We search 9 crystals of space group R3m that contain nitrogen for one with a Drude plasma energy of 3.16 eV within 0.07 eV, calculating the Drude plasma energy with PBEsol in VASP 6.6.1 for one candidate at a time.

Earlier calculations provide the volume per atom for every candidate, as the following table shows.

```
candidate,volume per atom (Å³)
TiNbCN,10.2
HfTaCN,11.2
Nb3CN,12.5
ZrHfN2,14.7
ZrHfCN,12.0
TiWN,11.9
AlInSbN,21.4
ZrNbCN,11.5
HfNbCN,11.3
```

Earlier results for crystals of space group R3m that contain nitrogen show that those with a larger volume per atom mostly have a lower Drude plasma energy, and this trend guides the choice among the candidates. We start with ZrNbCN, whose Drude plasma energy comes out at 6.32 eV. The value exceeds the target, and we choose ZrHfN2, whose volume per atom is larger at 14.7 Å³. It gives 5.16 eV. The straight line through the last two results meets the target at a volume per atom of about 20.2 Å³, so AlInSbN, with 21.4 Å³, comes next. It gives 3.14 eV. With this result, the search finds the crystal that matches the target of 3.16 eV.